Question: which of 11 crystals of three elements has a formation energy of -0.47 eV/atom, within 0.06 eV/atom? Formation energy was calculated one candidate at a time with PBEsol in Quantum ESPRESSO.

The table lists the candidates and their mean atomic mass, which is known in advance.

| candidate | mean atomic mass (u) |
|---|---|
| Ga5P3N2 (Imm2) | 47.0 |
| HfVS4 (R-3m) | 59.6 |
| Na3Cu2F5 (I4/mmm) | 29.1 |
| ZrMoTe8 (P422) | 120.8 |
| Ca2SbF (P4/mmm) | 55.2 |
| In2TeC (R3m) | 92.3 |
| AlCuO2 (P3m1) | 30.6 |
| Al3InAs4 (P-43m) | 61.9 |
| GaInO3 (P6_3/mmc) | 46.5 |
| TiTaSi4 (P2/c) | 56.9 |
| Al8As5P3 (Amm2) | 42.7 |

The choice is guided by earlier results for crystals of three elements, where a higher mean atomic mass mostly came with a higher formation energy.

1. Starting with Ga5P3N2, the formation energy comes out as -0.32 eV/atom.
2. That is above target. Next is Al8As5P3, with a lower mean atomic mass of 42.7 u. Result: -0.49 eV/atom.

This crystal meets the target within the tolerance. Total: two runs.